**Finding a crystal with a given effective electron mass among crystals of three elements**

We have 12 crystals of three elements. We want one with an effective electron mass of 0.5 mₑ, give or take 0.1 mₑ. Each candidate is calculated separately with PBEsol in SIESTA. One point on the geometry. The structures come from an earlier relaxation with LDA.

The table below lists the minimum direct gap for each candidate. These values come from earlier calculations.

\begin{tabular}{lrr}
\hline
candidate & structure & minimum direct gap (eV) \\
\hline
BaCaH4 & P-6m2 & 2.2 \\
Zn3CdO4 & C2/m & 0.6 \\
ScInN2 & P3m1 & 1.2 \\
Zn5TeSe4 & R3m & 0.7 \\
Al3BP4 & R3m & 1.2 \\
Cd6TeSe5 & Cm & 0.5 \\
ScIn3O6 & R3 & 2.4 \\
Zn3SnO4 & C2/m & 1.4 \\
Ba3W2O9 & R-3c & 3.4 \\
AlGa4As5 & Cm & 1.0 \\
ZrHf3O8 & Pmm2 & 4.5 \\
HfSi7C8 & P3m1 & 1.2 \\
\hline
\end{tabular}

Among crystals of three elements, earlier results link the two properties. A larger minimum direct gap mostly comes with a larger effective electron mass. That guides the next choice.

1. We calculate ZrHf3O8 first and get 0.9 mₑ.
2. The value is above the target. Next comes a crystal with a smaller minimum direct gap: Ba3W2O9, at 3.4 eV. Its result is 2.6 mₑ.
3. The result for Ba3W2O9 moved away from the target. That goes against the rule of thumb. So the minimum direct gap is not all that matters. Since the result is too high, Zn3CdO4 is chosen for its smaller minimum direct gap (0.6 eV). It gives 0.2 mₑ.
4. Use the last two results for a linear estimate. It gives a minimum direct gap near 0.9 eV. The best match left is AlGa4As5, at 1.0 eV, which gives 0.1 mₑ.
5. The rule of thumb fails for AlGa4As5. Its result is further from the target. The minimum direct gap is only part of the picture. We fell short. So we pick Zn3SnO4, which has a larger minimum direct gap of 1.4 eV. The result is 0.5 mₑ.

This meets 0.5 mₑ within the tolerance. So the search has found its crystal.